Search over strain along [111] under uniaxial stress for a target volume per atom of Pb4TeSe3 (Pm-3m)

For Pb4TeSe3 (Pm-3m), I searched for the strain along [111] under uniaxial stress that brings the volume per atom to 30.913 Å³ ± 0.010 Å³. All runs used PET-MAD-S 1.6 in UPET. The available settings are limited to -3.6, -2.4, -1.2 and 0 %, and I have no runs at any other value.

I started at 0 % and obtained 31.092 Å³. At this point the result is too high. I know that stretching a crystal usually gives it more volume, so the next setting to try is -2.4 %. It gave 30.911 Å³. The result lies within the tolerance of the target, so no further runs are needed. By interpolation between the runs, the value would equal 30.913 Å³ at about -2.37 %.